## Selecting from point defects in crystals that contain copper by target change in volume per atom

Calculations with SevenNet-l3i5+D3(BJ) in SevenNet 0.13.0 are run on one candidate at a time to find which of 13 point defects in crystals that contain copper has a change in volume per atom of 1.953 %, within 0.100 %. The distance to the site's neighbours of each candidate, from earlier calculations, is listed below.

| candidate | crystal structure | defect | mean distance to neighbours (Å) |
|---|---|---|---|
| Cu2BrCl | P4_2cm | Ag-doped, cell of 32 atoms | 2.474 |
| Cu2ZnSnSe4 | I-4 | Ga-doped, cell of 32 atoms | 2.444 |
| RbCuTe | P4/nmm | 25% Zn, +1% biaxial strain in the (001) plane | 2.756 |
| ScInCu2O4 | P-3m1 | 25% N | 1.765 |
| CdCu2SiSe4 | I-4 | Bi-doped, cell of 32 atoms | 2.812 |
| Cu2HgSiSe4 | I-4 | Ga-doped, cell of 32 atoms | 2.427 |
| CuBC4N4 | P-43m | Ga-doped, cell of 40 atoms | 1.877 |
| ScAlCu2O4 | P-3m1 | F-doped, cell of 32 atoms | 1.912 |
| Cu2ZnSnS4 | I-42m | Co-doped, cell of 32 atoms | 2.235 |
| GaInCu2O4 | Pnnm | 6.25% Cl | 2.465 |
| Cu6Hg3As4S12 | R3 | P-doped, cell of 25 atoms | 2.323 |
| Zn2CuAs2O8 | P-1 | Ge-doped, cell of 26 atoms | 1.777 |
| Cu2O | Pn-3m | Zn-doped, cell of 24 atoms | 1.899 |

For point defects in crystals that contain copper, earlier data link a larger distance to the site's neighbours to a larger change in volume per atom in most cases, and this steers the selection.

First comes P-doped Cu6Hg3As4S12. Its change in volume per atom is 0.093 %. The result falls short, so a larger distance to the site's neighbours is tried: RbCuTe with 25% Zn, at 2.756 Å, gives 2.017 %. This crystal is the one sought, and the search ends.